At what biaxial strain in the (110) plane does the volume per atom of Ba6SiGeO10 (I-42m) equal 18.07 Å³ to within 0.02 Å³? This is determined by MACE-MPA-0 calculations in MACE. The set of permitted settings is restricted to -1, -0.5, 0, +0.5 and +1 %.

The search begins at 0 %, where the value obtained is 17.86 Å³. The setting +0.5 % is chosen next, since the value so far is too low and stretching a crystal usually gives it more volume. The calculation at +0.5 % gives 17.96 Å³. A straight line through the two most recent runs puts the target at roughly +1.05 %. The next run uses +1 %, the closest possible setting, and yields 18.07 Å³. The tolerance is met, and no further runs are needed. The search took three runs.